To find which of 11 crystals that contain selenium reaches a mean nearest-neighbour distance of 3.03 Å (within 0.02 Å), I calculated candidates one after the other using PBE+D3(BJ) in CP2K.

Below is the mean atomic mass of each candidate, which was known beforehand.

| candidate | structure | mean atomic mass (u) |
|---|---|---|
| BiSbTe2Se | P2/m | 132.98 |
| Cd3Se2S | Imm2 | 87.87 |
| Cd2TeSe | P3m1 | 107.85 |
| Cd6TeSe2S3 | Cm | 88.02 |
| RbLuSe2 | R-3m | 104.59 |
| GaSe | P6_3/mmc | 74.35 |
| Zn2SeS | P-4m2 | 60.45 |
| GaInTeSe2 | R3m | 94.02 |
| Sb2Se3 | R-3m | 96.09 |
| CdPbTeSe | Pmm2 | 131.55 |
| Cd2TeSe | P-4m2 | 107.85 |

The guide here was a trend from earlier results for crystals that contain selenium, in which a higher mean atomic mass mostly comes with a larger mean nearest-neighbour distance. I started with Sb2Se3, which gave 2.85 Å. With the result too low, Cd2TeSe (P3m1) came next because of its higher mean atomic mass (107.85 u). It gave 2.70 Å. Contrary to the rule of thumb, Cd2TeSe (P3m1) ended up further from the target, so other things besides the mean atomic mass matter too. Since the result was too low, I moved to a crystal with a higher mean atomic mass, BiSbTe2Se (132.98 u), and got 3.02 Å. This one fits, and the search ended after three runs.